This section follows a search for the pressure that gives CoRu7 (Im-3m) a mean nearest-neighbour distance of 2.625 Å, within 0.002 Å, the mean nearest-neighbour distance being calculated with PET-OMat-S in UPET. At our disposal are runs at the settings 0, 2.5, 5, 7.5 and 10 GPa and at no others, and it is within this set that the answer has to be found.

Starting at 7.5 GPa, one obtains 2.600 Å. It is known that pressure usually brings the atoms closer together. With the current value too low, this fixes the side on which the search must continue, and the run with 2.5 GPa returned 2.617 Å.

The last two runs, joined by a straight line, suggest that the target is reached at about 0.1 GPa. We therefore take 0 GPa, the nearest setting, and obtain 2.626 Å. The result falls within the tolerance of the target, and the search is complete after three runs.